Goal: find which of 12 crystals of three elements comes to an effective electron mass of 0.20 mₑ, within 0.03 mₑ. I ran PBE in the unnamed code, one candidate after another. The band gap of each candidate is already known from earlier calculations, and I list it in the table below.

\begin{tabular}{lr}
\hline
candidate & band gap (eV) \\
\hline
CaBe3O4 (I-42m) & 4.9 \\
SrCaSn (Pnma) & 0.3 \\
YAl2N3 (Immm) & 1.4 \\
Ti2Sn3O10 (Cmmm) & 1.7 \\
SiGeO4 (Cmmm) & 2.7 \\
ScBS3 (R-3c) & 1.3 \\
NaAlO2 (P4\_12\_12) & 3.6 \\
ScAlO3 (R-3c) & 4.0 \\
HfTi3S8 (I-42m) & 0.3 \\
Si6SnC7 (R3m) & 0.8 \\
Al3GaS6 (R3) & 1.9 \\
Cd5Se2S3 (Cm) & 0.7 \\
\hline
\end{tabular}

The choice follows a trend seen earlier among crystals of three elements, where a larger band gap mostly goes with a larger effective electron mass. I began with CaBe3O4 and got 0.48 mₑ. Too high. I moved to ScAlO3, whose band gap is smaller at 4.0 eV, and got 2.12 mₑ. ScAlO3 did not follow the rule of thumb and moved away from the target, so band gap alone does not decide it. The search goes on. To bring the value down I chose SrCaSn, with a smaller band gap (0.3 eV). It gives 0.21 mₑ. This crystal fits the target within the tolerance, and I stopped the search after three runs.